Among 14 crystals of space group P4/nmm that contain arsenic, one with a formation energy of -0.505 eV/atom within 0.030 eV/atom is sought. Candidates are calculated one after the other with PET-OMat-S using UPET. Values of the mean nearest-neighbour distance, obtained in earlier calculations, are available for all candidates and are given below.

```
candidate  mean nearest-neighbour distance (Å)
YCuAs2                                   2.683
LaIr2As2                                 2.654
KMgAs                                    2.991
SrAu2As2                                 2.796
NaMgAs                                   2.799
LiMgAs                                   2.631
NaMnAs                                   2.633
NaFeAs                                   2.583
LaZn2InAs                                2.774
Cr2As                                    2.465
NiRhAs                                   2.383
Cu2As                                    2.485
LaRh2As2                                 2.648
TaSiAs                                   2.621
```

Among crystals of space group P4/nmm that contain arsenic, a larger mean nearest-neighbour distance has generally been found to accompany a lower formation energy in earlier results. The selection of candidates is guided accordingly.

Starting with NaMnAs, the calculated formation energy is -0.325 eV/atom. This value is too high, so a crystal with a larger mean nearest-neighbour distance is considered next: LaZn2InAs, whose mean nearest-neighbour distance is 2.774 Å. It gives -0.446 eV/atom. A linear estimate from the last two results puts the target near a mean nearest-neighbour distance of 2.843 Å. The closest remaining candidate is NaMgAs (2.799 Å), which yields -0.631 eV/atom. Since the result falls short of the target, the next candidate is chosen with a smaller mean nearest-neighbour distance. This is SrAu2As2, with a mean nearest-neighbour distance of 2.796 Å, and its calculation yields -0.521 eV/atom. This crystal is therefore the one that was sought, and the search ends after four runs.